Among 12 crystals of space group R3m, we seek one whose elastic constant C11 equals 282.69 GPa within 10.00 GPa. The elastic constant C11 is computed with PET-OMAD-S in UPET 0.3.1, for a single candidate per run. Earlier calculations already give the mean nearest-neighbour distance for every candidate. These values are collected in the following table.

\begin{tabular}{lr}
\hline
candidate & mean nearest-neighbour distance (Å) \\
\hline
SiSn2Pb5 & 2.8165 \\
HgCdSe2 & 2.6404 \\
Si3GeSnC3 & 1.9819 \\
B5SbAs2P2 & 2.0157 \\
Ga4In3N7 & 1.9938 \\
YSc2Al2N5 & 2.1758 \\
Cd8Te3Se4S & 2.6364 \\
TiWCN & 2.1147 \\
Ga2In2Sb3As & 2.6433 \\
ZnAlPS & 2.3157 \\
Mg2ZnCd4Se7 & 2.5663 \\
Zr2Ta3Si2C3 & 2.3080 \\
\hline
\end{tabular}

Among crystals of space group R3m, a larger mean nearest-neighbour distance mostly goes with a lower elastic constant C11, as earlier results show. We use this to choose which candidate to calculate.

1. For Mg2ZnCd4Se7, the first candidate, the elastic constant C11 is 74.10 GPa.
2. We are below the target and go to a smaller mean nearest-neighbour distance: the calculation for TiWCN, with a mean nearest-neighbour distance of 2.1147 Å, yields 495.13 GPa.
3. Joining the two latest results by a straight line, we expect the target near a mean nearest-neighbour distance of 2.3426 Å. We take ZnAlPS, whose mean nearest-neighbour distance of 2.3157 Å is nearest, and obtain 137.51 GPa.
4. The last two results, on a straight line, point to a mean nearest-neighbour distance of roughly 2.2341 Å. Among those left, YSc2Al2N5 is closest (2.1758 Å). Result: 405.83 GPa.
5. A straight line through the two latest points gives a mean nearest-neighbour distance of about 2.2400 Å. The nearest candidate left is Zr2Ta3Si2C3 (2.3080 Å), which gives 286.30 GPa.

The search is complete: this is the crystal we were after, found after five runs.